The question here is at which biaxial strain in the (001) plane the effective electron mass of TaVCu6Se8 (P-4m2) reaches 1.39 mₑ, within 0.01 mₑ. I answered it with PBEsol calculations in VASP. The calculations can only be done at -2, -1, 0, +1 and +2 %.

The first calculation is at 0 %. The result is 1.30 mₑ.
The first result is too low. It is not yet clear which way to go. To find out, a run at −1 % follows. It gives 1.27 mₑ.
I drew a straight line through the last two results. It meets the target at about +3.0 %. The nearest setting is +2 %, which gives 1.39 mₑ.
This result is within the tolerance of the target. The search ends here.